The longitudinal speed of sound of ZrC (rock salt) depends on the share of Zr replaced by Ta. We look for the setting that gives 7.0 km/s, within 0.1 km/s. Each run uses PBEsol in the unnamed plane-wave code. We restrict the search to the settings we can compute, which are 0, 25, 50 and 75 %.

The search starts at 0 %, with a result of 8.3 km/s. The first run used a setting at one end of the range and gave a value that is too high. Only settings on one side remain. The next run therefore uses 50 %, which gives 7.4 km/s. The last two runs give a linear estimate of about 72 %. We choose 75 %, the closest setting, and find 7.0 km/s. This is close enough. We end the search here.

For reference, the table collects all runs in order.

```
share replaced (%)  longitudinal speed of sound (km/s)
0                                                  8.3
50                                                 7.4
75                                                 7.0
```